**Picking a candidate from crystals of the CsCl type by elastic constant C11**

This memo tracks a search through 8 crystals of the CsCl type for an elastic constant C11 of 294.01 GPa, within 9.00 GPa. Each candidate is run separately with rev-vdW-DF2 in VASP 6.6.1.

Earlier calculations give the following mean nearest-neighbour distance for each candidate.

```
candidate  mean nearest-neighbour distance (Å)
FePd                                      2.62
AlRu                                      2.59
RuSi                                      2.54
AlIr                                      2.60
AlCo                                      2.46
YZn                                       3.07
AlNi                                      2.49
YIn                                       3.23
```

Earlier work on crystals of the CsCl type gives a useful rule of thumb: larger mean nearest-neighbour distance, mostly lower elastic constant C11. That is what steers the next pick.

For the first candidate, YIn, the elastic constant C11 is 69.25 GPa. That is too low, so we move to a crystal with a smaller mean nearest-neighbour distance: FePd, at 2.62 Å. It gives 123.62 GPa. Since the value is too low, we try AlCo, which has a smaller mean nearest-neighbour distance of 2.46 Å. Result: 290.21 GPa. So this is the one, and the search ends here.